I am searching for the biaxial strain in the (100) plane that brings the volume per atom of Ba2TaAlO6 (P4/mmm) to 12.87 Å³, within 0.04 Å³. Each run is a PBEsol calculation in VASP 6.6.1. For this, I am restricted to runs at -2, -1, 0, +1 and +2 %.

Run 1 at 0 %: 12.71 Å³. So far the result is too low. I know that stretching a crystal usually gives it more volume, so the next setting to try was +2 %. It gave 13.07 Å³.

The last two runs, joined by a straight line, point to about +0.9 %. The closest I can take is +1 %, which gives 12.88 Å³. This is within tolerance, so the search ends after three runs.